The question addressed here is which of 11 crystals of three elements has a mean nearest-neighbour distance of 2.56 Å, within 0.02 Å. The mean nearest-neighbour distance is calculated with rev-vdW-DF2 in Quantum ESPRESSO, one candidate at a time.

Prior to the search, the mean atomic mass of each candidate is known. These values are given below.

```
candidate         mean atomic mass (u)
Mo3TeSe5 (Cm)                    90.03
CrNi2Se4 (P-42m)                 69.32
PdSeS (Pca2_1)                   72.48
GeSiC2 (Amm2)                    31.18
WPBr (P-6m2)                     98.24
ZnCdO2 (P4/mmm)                  52.45
Ga3In5S8 (P3m1)                  64.98
SnPb3O4 (I4mm)                  100.54
WMoS4 (P-6m2)                    68.01
AlSiSe (R-3m)                    44.68
Mo2Te3S (P-6m2)                 101.13
```

For crystals of three elements, earlier results indicate that the mean nearest-neighbour distance is mostly larger where the mean atomic mass is higher. The choice of the next candidate follows this. A first calculation for WMoS4 yields 2.41 Å. The result lies below the target. Moving to a higher mean atomic mass, the next candidate is Mo3TeSe5, at 90.03 u, and it gives 2.56 Å. This identifies the crystal sought, after two runs.